Using r2SCAN in VASP, we search for the pressure that gives Mg2Pb (antifluorite) a volume per atom of 25.385 Å³, within a tolerance of 0.100 Å³. Only the settings 0, 2, 4 and 6 GPa can actually be computed here.

We start at 0 GPa and get 26.442 Å³. We are too high at the moment. Recall that pressure lowers the volume per atom. Following that, we try 4 GPa next, which gives 24.428 Å³. Drawing a straight line through the last two results, we expect the target at about 2.1 GPa. At 2 GPa, the nearest setting we can use, the result is 25.333 Å³. That is within the tolerance, so the search ends here after three runs.